This entry searches 12 crystals that contain bromine for a band gap of 2.5 eV within 0.2 eV, calculating one candidate at a time by PBE+D3(BJ) in VASP. Before these calculations I relaxed the crystal structures with a different method, PBEsol. Each candidate's mean atomic mass is given below. These values are known before the search starts.

```
candidate      structure  mean atomic mass (u)
Na6CdBr8           Fm-3m                  59.3
Cu2IBr              P3m1                  83.5
Na5BrCl4          I4/mmm                  33.7
CdBiBrO2          P2_1/m                  86.7
Cs2AgBiIBr5         I4mm                 110.9
CsMgBr3         P6_3/mmc                  79.4
CsKBr2             P-3m1                  83.0
Na2BrCl           P4/mmm                  40.3
Na3Li3CdBr8         C2/m                  56.1
Rb3Ge3I6Br2Cl         Cm                  95.4
NaLi5CdBr8          Immm                  54.0
CsRbPbI5Br          Imm2                 126.7
```

In earlier results for crystals that contain bromine, crystals with a higher mean atomic mass mostly had a smaller band gap. I rely on this when picking the next candidate.

I start with CsRbPbI5Br and obtain 0.0 eV. Since the result lies below the target, I choose a candidate with a lower mean atomic mass. It is CdBiBrO2 (86.7 u), and the result is 2.6 eV. The search is complete after two runs, since this is the crystal sought.